The mean nearest-neighbour distance of TaCr2 (P6_3/mmc) is to be brought to 2.5036 Å, within 0.0030 Å, by adjusting the pressure. Each run is a PBEsol calculation in the unnamed code. The available runs are limited to the settings 0, 5, 10, 15 and 20 GPa.

The first calculation, at 0 GPa, yields 2.5354 Å. It is known that pressure usually brings the atoms closer together. With the current value too high, the appropriate next setting is therefore 5 GPa, giving 2.5198 Å.

A straight line through the last two runs reaches the target at about 10.2 GPa. The nearest available setting, 10 GPa, gives 2.5054 Å. The result meets the target within the tolerance, and the search stops here, after three runs.

The complete sequence of runs is tabulated below.

| pressure (GPa) | mean nearest-neighbour distance (Å) |
|---|---|
| 0 | 2.5354 |
| 5 | 2.5198 |
| 10 | 2.5054 |